## The band gap of Al2Ga3SbAs4 (R3m) and the biaxial strain in the (0001) plane that delivers it

The aim here is to find the biaxial strain in the (0001) plane at which Al2Ga3SbAs4 (R3m) has a band gap of 0.274 eV, give or take 0.007 eV, using calculations with r2SCAN in VASP. The crystal structures had already been relaxed with PBEsol before these calculations were made. The choice is limited, as the calculations can be carried out only at 0, +0.8, +1.6 and +2.4 %.

We begin at 0 %, which yields 0.401 eV. The search began at an extreme setting, and the result came out too high. That leaves settings on one side only. Trying +0.8 % next gives 0.362 eV.

Drawing a straight line through the two most recent results puts the target near +2.61 %. We run at +2.4 %, the closest setting on offer, and get 0.270 eV. That settles it: +2.4 % gives 0.270 eV, close enough to 0.274 eV, after three runs.